This search looks for the biaxial strain in the (001) plane at which the volume per atom of LaYAl2O6 (I-42m) equals 10.43 Å³ within 0.02 Å³. Each run is a PBEsol calculation in VASP. The workflow only runs at a fixed set of settings, so I can choose among 0, +0.8, +1.6 and +2.4 % and no other values.

At +2.4 %, the first calculation yields 10.75 Å³. So far the result has been too high. Stretching a crystal usually gives it more volume, which is why I chose +1.6 % for the next run. The result was 10.64 Å³.

Drawing a straight line through the last two points, I expect the target at about +0.07 %. The run at 0 %, the nearest setting, gives 10.42 Å³. That is within the tolerance, so the search stops here.